The aim is to identify, among 9 crystals of space group C222, one with a formation energy of -0.52 eV/atom within 0.03 eV/atom, and to this end the candidates are calculated one at a time with PBEsol in GPAW 26.7.0.

Earlier calculations have already provided the volume per atom for every candidate, and these values are collected below.

| candidate | volume per atom (Å³) |
|---|---|
| CoAgSn8 | 23.216 |
| Si3GeC2 | 13.326 |
| SiGePb2 | 24.049 |
| Pd2SiGe | 15.157 |
| Al8CoNiIr2 | 14.933 |
| CuAuSn8 | 24.001 |
| Zr2HfSiO8 | 12.599 |
| InPd2Ge | 16.933 |
| CoCuSn8 | 22.381 |

Among crystals of space group C222, a larger volume per atom has mostly gone together with a higher formation energy in earlier results, which provides a guide for the search.

Starting with InPd2Ge, the calculation gives a formation energy of -0.26 eV/atom.

Because the value exceeds the target, Pd2SiGe is tried next, since its volume per atom of 15.157 Å³ is smaller. It returns -0.30 eV/atom.

With the value too high, the next choice is Al8CoNiIr2, which has a smaller volume per atom of 14.933 Å³ and gives -0.52 eV/atom.

It follows that this is the crystal being looked for, found after three runs.